Among 12 crystals of space group Cm, we search for one whose band gap equals 0.49 eV to within 0.08 eV. Each candidate is calculated in turn with PBEsol in SIESTA.

Earlier calculations provide the mean nearest-neighbour distance for all of the candidates, summarised in the table that follows.

| candidate | mean nearest-neighbour distance (Å) |
|---|---|
| ScAl3B2N6 | 1.68 |
| InCuSn | 2.73 |
| Mg4Te2SeS | 2.58 |
| Zn4Te2SeS | 2.44 |
| AlIn2AsP2 | 2.47 |
| ScGa3O6 | 1.93 |
| Rb3TaNb2O9 | 2.10 |
| AlIn3O6 | 1.98 |
| Cu4AgRh | 2.53 |
| TaNb3N4O4 | 1.95 |
| Ge2Sb2Te4Se | 2.82 |
| Si2Ge3Pb | 2.46 |

Among crystals of space group Cm, a larger mean nearest-neighbour distance has mostly gone together with a smaller band gap in earlier results, and the search makes use of this. We begin with AlIn3O6, for which the calculation gives 1.42 eV. This is too high, so a crystal with a larger mean nearest-neighbour distance is chosen next: Zn4Te2SeS, with a mean nearest-neighbour distance of 2.44 Å. It gives 0.45 eV. That crystal meets the target within the tolerance, so the search concludes here, having taken two runs.